Finding the thickness of a film with (010) faces that gives Ge2TeS (Cm) the wanted minimum direct gap

Using Quantum ESPRESSO with PBEsol, I looked for the thickness of a film with (010) faces at which the minimum direct gap of Ge2TeS (Cm) came to 1.229 eV, allowing a deviation of 0.020 eV. Before these runs, the structures had already been relaxed with PBE. The calculations could only be run at 4, 8.1, 12.1 and 16.1 Å.

At 16.1 Å, the first result was 0.866 eV.

The result from the first run, made at an end setting, was too low. Because no setting existed past that end, the search could only continue in one direction, and 8.1 Å gave 1.064 eV.

Still not far enough, though the direction was right, so I continued to 4 Å. That gave 1.219 eV.

The result was within the tolerance, which ended the search after three runs.